This search looks for the biaxial strain in the (001) plane giving Nb2CN (P4/mmm) a volume per atom of 10.704 Å³, with a tolerance of 0.020 Å³. Each run is a PET-OMAD-S calculation in UPET 0.3.1. Worth bearing in mind that runs are limited to -1, -0.5, 0, +0.5 and +1 %.

We begin at 0 %, which gives 10.749 Å³. Current result too high. Physically, stretching a crystal usually gives it more volume. That points towards −1 %, which returns 10.587 Å³. The last two runs, joined by a straight line, point to roughly −0.28 %. Running at −0.5 %, the nearest available, gives 10.666 Å³. Neither −0.5 % nor 0 % is close enough, although 10.704 Å³ lies between their results and no setting exists in between. The nearer of the two is −0.5 %, at 10.666 Å³. A linear estimate gives roughly −0.27 % for the target.

For the record, every run described above, oldest first:

| strain (%) | volume per atom (Å³) |
|---|---|
| 0 | 10.749 |
| −1 | 10.587 |
| −0.5 | 10.666 |